The density of crystals of space group Cmmm that contain sulfur and a search for a target value

The task is to find, among 15 crystals of space group Cmmm that contain sulfur, a crystal whose density is 3.5 g/cm³ to within 0.2 g/cm³. I run r2SCAN calculations in the unnamed plane-wave code for one candidate after another. For every candidate I already know the mean atomic mass, as the following table shows.

```
candidate,mean atomic mass (u)
Mg2SnPbS4,62.8
TaNb3S8,59.7
SnPb3S4,108.6
La4TeSO4,77.9
S,32.1
InSbS4,60.8
ZrTi3S8,40.9
AlWS4,56.5
AlWSe2S2,72.1
Cd2SnPbS4,84.9
Sb4TeSO4,71.1
Ti3MoS8,41.3
Bi4TeSO4,106.0
TaVS5,56.0
Ta2S5,74.6
```

Among crystals of space group Cmmm that contain sulfur, a higher mean atomic mass mostly goes with a higher density, as earlier results show. This tells me which candidate to try.

1. I start with AlWSe2S2, whose density comes out as 5.8 g/cm³.
2. That is too high, so I turn to a crystal with a lower mean atomic mass: Ti3MoS8, whose mean atomic mass is 41.3 u. It gives 3.5 g/cm³.

Ti3MoS8 meets the target with 3.5 g/cm³, after two runs.